The minimum direct gap of SiGe3O8 (C2/m) depends on the strain along [100] under uniaxial stress. We look for the strain along [100] under uniaxial stress that gives 4.405 eV, within 0.010 eV. For this we run HSE06 calculations in VASP. The crystal structures were relaxed beforehand with PBEsol. The runs are limited to -2.4, -1.6, -0.8 and 0 %.

The first run is at 0 %. It gives 4.300 eV.

The first run was made at an extreme setting. Its result was too low. That leaves only the settings on one side. The next choice is -1.6 %, which gives 4.373 eV.

The last two runs give a linear estimate of about -2.30 %. The nearest available setting is -2.4 %. There we get 4.431 eV.

The settings -2.4 % and -1.6 % are neighbours. The target of 4.405 eV lies between their results. Neither result is within the tolerance. The closer one is -2.4 %, with 4.431 eV. A straight line between the two results reaches 4.405 eV at about -2.04 %.